Question: which of 12 crystals that contain sodium has an effective electron mass of 0.22 mₑ, within 0.02 mₑ? We calculate the effective electron mass with PBEsol in GPAW 26.7.0, one candidate at a time. The table lists the band gap of every candidate, taken from earlier calculations.

| candidate | band gap (eV) |
|---|---|
| KNaTaNbO6 (Pmmm) | 1.8 |
| NaLiAg6I8 (F-43m) | 1.7 |
| Na3InF6 (Fm-3m) | 4.8 |
| Na2InH4BrO4 (P4/nmm) | 3.3 |
| Na2ZnPbO4 (C222_1) | 0.9 |
| Na2ZnSe2 (Ibam) | 1.8 |
| NaCuS (P4/nmm) | 0.3 |
| Na6Te2ClO8F (Fm-3m) | 2.9 |
| KNaBr2 (P-3m1) | 4.1 |
| NaBiSe2 (R3m) | 1.2 |
| NaLaMg4Bi4 (P2/m) | 0.5 |
| Na3ICl2 (C2/c) | 3.8 |

In earlier results for crystals that contain sodium, band gap and effective electron mass mostly rise together: a larger band gap, a larger effective electron mass. That tells us where to look.

The first crystal calculated is NaBiSe2. Result: 0.48 mₑ.

Too high. So next a crystal with a smaller band gap: NaCuS, whose band gap is 0.3 eV. It gives 0.11 mₑ.

On a straight line through the last two points, the target needs a band gap of roughly 0.6 eV. Nearest among those left: NaLaMg4Bi4, at 0.5 eV. It gives 0.20 mₑ.

This is the crystal that was sought, with a value matching 0.22 mₑ.